The pressure at which the mean nearest-neighbour distance of ZrTiO4 (P-4m2) reaches 1.9845 Å, within 0.0004 Å, was determined from PBEsol calculations performed with VASP. No runs are possible at settings other than 0, 3, 6 and 12 GPa.

At 0 GPa, a value of 1.9858 Å was obtained.
The value obtained so far was too high. Since pressure usually brings the atoms closer together, the search moved to 6 GPa, which gave 1.9817 Å.
Linear estimation from the last two runs gives approximately 1.9 GPa. The calculation was therefore performed at 3 GPa, the nearest setting available, and gave 1.9837 Å.
No setting was found that meets the tolerance. The results for 0 GPa and 3 GPa, two neighbouring settings, lie on either side of 1.9845 Å. With 1.9837 Å, 3 GPa comes closest. Interpolating linearly between the two results gives an estimate of about 1.9 GPa.